Problem: for Mg2GeSnN4 (Pc), which strain along [001] under uniaxial stress brings the volume per atom to 12.93 Å³ within 0.01 Å³? Each trial is a PBEsol calculation in VASP 6.6.1. We may compute the crystal at -2, -1, 0, +1 and +2 % and at no other setting.

We begin at 0 % and obtain 12.82 Å³. Because stretching a crystal usually gives it more volume, a result that is too low calls for +1 % next. It gives 12.88 Å³. By a straight line through the last two runs, the target lies at about +1.8 %. Running +2 %, the closest available, yields 12.93 Å³. This is within the tolerance, and the search stops here, after three runs.